Search among films that contain gallium for a given ionisation energy

Target: an ionisation energy of 4.59 eV, within 0.10 eV. Candidates: 11 films that contain gallium. Method: LDA in CP2K, one candidate at a time.

For each candidate, the mean nearest-neighbour distance is known from earlier calculations. The table shows these values.

| candidate | crystal structure | film | mean nearest-neighbour distance (Å) |
|---|---|---|---|
| AlGaO3(100) | C2/m | 11.8 Å | 1.7930 |
| GaInP2(11-20) | R3m | 4.0 Å | 2.2823 |
| Al2GaAs2P(010) | Imm2 | 11.9 Å | 2.3718 |
| AlGaB2N4(11-20) | P3m1 | 7.2 Å | 1.5882 |
| Ga2O3(0001) | R-3c | 9.0 Å | 1.8709 |
| GaN(110) | zinc blende | 9.7 Å | 1.8959 |
| GaSb(110) | zinc blende | 13.0 Å | 2.6123 |
| Ga2AsP(11-20) | P3m1 | 7.8 Å | 2.3331 |
| Al5GaO9(0001) | – | 13 Å, Ga at the surface | 1.8272 |
| Al5Ga3In2N10(11-20) | – | 8 Å, In at the surface | 1.8736 |
| Sc2Al5Ga3N10(11-20) | – | 8 Å, Sc at the surface | 1.8723 |

Earlier results for films that contain gallium show that those with a larger mean nearest-neighbour distance mostly have a lower ionisation energy. This guides the choice.

Candidate 1 is Al2GaAs2P(010), with a result of 5.29 eV. Above the target, so we move to a larger mean nearest-neighbour distance. GaSb(110) has 2.6123 Å and gives 4.60 eV. This crystal meets the target of 4.59 eV. The search ends here.